Search across 14 crystals of space group Pm-3m. Target linear thermal expansion coefficient at 300 K: 5.3 ×10⁻⁶/K ± 1.0 ×10⁻⁶/K. Each candidate is run with PET-OMAD-S in UPET 0.3.1. Earlier calculations supply Debye temperature for all candidates, listed below.

| candidate | elastic Debye temperature (K) |
|---|---|
| NbO | 574.5 |
| CaPb3Te4 | 175.0 |
| CsK3Cl4 | 195.0 |
| Y4BiAs3 | 290.4 |
| CaMg3O4 | 832.8 |
| Y3PbC | 346.1 |
| Ca4Se3S | 349.0 |
| CsK3F4 | 253.1 |
| Mg4Se3S | 412.6 |
| Ba4SeS3 | 233.9 |
| LaY3S4 | 314.4 |
| Sc3SnB | 475.1 |
| CsK3Br4 | 147.7 |
| ScHf3N4 | 556.2 |

Earlier results for crystals of space group Pm-3m show that a higher Debye temperature mostly comes with a smaller linear thermal expansion coefficient at 300 K. This guides the choice of candidate.

Y3PbC is run first and gives 11.3 ×10⁻⁶/K. This is too high, so a crystal with a higher Debye temperature comes next: Mg4Se3S, whose Debye temperature is 412.6 K. It gives 17.4 ×10⁻⁶/K. The result for Mg4Se3S moved away from the target, against the rule of thumb. Debye temperature is not all that counts. Result too high. Next candidate NbO, Debye temperature 574.5 K, higher than before. Result 5.6 ×10⁻⁶/K. The result is close enough to 5.3 ×10⁻⁶/K, so this crystal is the one. Search finished.